**Which of the crystals that contain selenium has the wanted band gap**

We want a crystal with a band gap of 2.217 eV, to within 0.090 eV, from a list of 15 crystals that contain selenium. The calculations, with rSCAN in VASP, go one candidate at a time. The crystal structures used here had been relaxed beforehand with a different method, PBEsol.

Each candidate comes with a known mean atomic mass, as listed here.

```json
[
  {"candidate": "Zn2Cd4Se3S3 (P3m1)", "mean atomic mass (u)": 76.1},
  {"candidate": "Cd4Pb2Se3S3 (P3m1)", "mean atomic mass (u)": 99.8},
  {"candidate": "Mg3Zn2Se5 (Immm)", "mean atomic mass (u)": 59.9},
  {"candidate": "Cd2SeS (R3m)", "mean atomic mass (u)": 84.0},
  {"candidate": "Ta3SbSe16I2 (F222)", "mean atomic mass (u)": 99.2},
  {"candidate": "NbCr2AlSe6 (R3)", "mean atomic mass (u)": 69.8},
  {"candidate": "SnPb6Se7 (R-3)", "mean atomic mass (u)": 136.8},
  {"candidate": "HgCdSe2 (P3m1)", "mean atomic mass (u)": 117.7},
  {"candidate": "Cd4Se3S (Pm-3m)", "mean atomic mass (u)": 89.8},
  {"candidate": "MgZnSeS (P3m1)", "mean atomic mass (u)": 50.2},
  {"candidate": "Hg3Te2Se (I-4m2)", "mean atomic mass (u)": 156.0},
  {"candidate": "La2PSe (P4/mmm)", "mean atomic mass (u)": 96.9},
  {"candidate": "Mg3ZnCd2Se3S3 (P31m)", "mean atomic mass (u)": 58.0},
  {"candidate": "LaSe (rock salt)", "mean atomic mass (u)": 108.9},
  {"candidate": "Ge2SnTe2Se (P3m1)", "mean atomic mass (u)": 99.7}
]
```

The choice of candidates is guided by what earlier results show for crystals that contain selenium: a higher mean atomic mass usually comes with a smaller band gap.

First in line is SnPb6Se7, with a result of 0.303 eV.

This is too low, so the next candidate should have a lower mean atomic mass: NbCr2AlSe6, with 69.8 u. It gives 0.000 eV.

Against expectation, the result for NbCr2AlSe6 is further from the target than before. The mean atomic mass is only part of the story, and the search proceeds. Since the value falls short, the search moves to MgZnSeS, whose mean atomic mass of 50.2 u is lower. It gives 2.596 eV.

A straight line through the last two results puts the target at a mean atomic mass of about 53.1 u. Of the candidates left, Mg3ZnCd2Se3S3 comes nearest (58.0 u), and it gives 2.179 eV.

This is close enough to the target of 2.217 eV, so this crystal is the one the search was looking for, found after four runs.